For Zn3Al2Si3N8 (Pm), which share of Zn replaced by Mg gives a formation energy of -1.26 eV/atom within 0.01 eV/atom? Calculations with LDA in CP2K decide. Given: calculations can be carried out at 0, 33.3, 66.7 and 100 % and at no intermediate or further setting.

Starting at 100 %: -1.41 eV/atom.
Since the first run already sat at an end of the range and came out too low, every remaining candidate lies on one side of it. Next: 33.3 %. Result: -1.26 eV/atom.
-1.26 eV/atom at 33.3 % is within the tolerance. Search finished after two runs.